At which pressure does H4SeCN2 (P2_12_12) have a band gap of 2.123 eV, within 0.030 eV? To find out, we run rVV10 calculations in VASP at several settings. Calculations are available only at 0, 1, 2 and 3 GPa, so the answer has to be chosen from among these settings.

We begin at 0 GPa and obtain 2.418 eV.

We started at one end of the available settings, and the value there is too high. Only the settings on the opposite side can help, so the next run uses 1 GPa and yields 2.203 eV.

The direction was right, but the step was too small. Going on to 2 GPa yields 2.075 eV.

The search therefore stops without success. The results for 1 GPa and 2 GPa, two neighbouring settings, enclose 2.123 eV, but neither is within the tolerance. We report 2 GPa as the closest, with 2.075 eV, and note that a straight line between the two results reaches the target at about 1.6 GPa.